Locating a desired value of band gap among crystals that contain magnesium

Among 13 crystals that contain magnesium, a crystal with a band gap of 2.782 eV, within 0.100 eV, was sought by calculating the band gap of one candidate after another with SCAN in VASP 6.6.1. The atomic positions and cell shapes had been optimized beforehand with r2SCAN. The candidates are listed below together with their known mean atomic masses.

```
candidate              mean atomic mass (u)
MgZnGeO4 (C2/m)                        32.3
MgPb2TeSe2 (I4/mmm)                   120.7
MgZn4O5 (I-4m2)                        36.6
MgSi2SnO6 (C2/c)                       29.5
MgScGe (P6_3/mmc)                      47.3
MgSnSeC (I2_12_12_1)                   58.5
MgAl2N2F2 (F-43m)                      20.6
Mg2ZrHfTi2O10 (Cm)                     35.9
MgTaNbO6 (P-42_1m)                     43.8
MgCdGe (half-Heusler)                  69.8
Mg7Te5SeS (Cm)                         65.7
MgCo6Sn6 (P6/mmm)                      83.9
MgCo6Si6 (P6/mmm)                      42.0
```

For crystals that contain magnesium, earlier calculations indicate that the band gap is mostly smaller where the mean atomic mass is higher. The search made use of this.

Starting with MgCo6Sn6, the calculation gives a band gap of 0.000 eV.

The value being too low, the search turns to MgSi2SnO6, which has a lower mean atomic mass (29.5 u). Its calculated value is 3.598 eV.

A linear estimate from the two latest results places the target near a mean atomic mass of 41.8 u. The nearest remaining crystal is MgCo6Si6 (42.0 u), which yields 0.000 eV.

A straight line through the last two results puts the target at a mean atomic mass of about 32.3 u. Of the remaining candidates, MgZnGeO4 comes closest with 32.3 u, and it gives 2.816 eV.

This crystal is therefore the one that was sought, and the search ended there.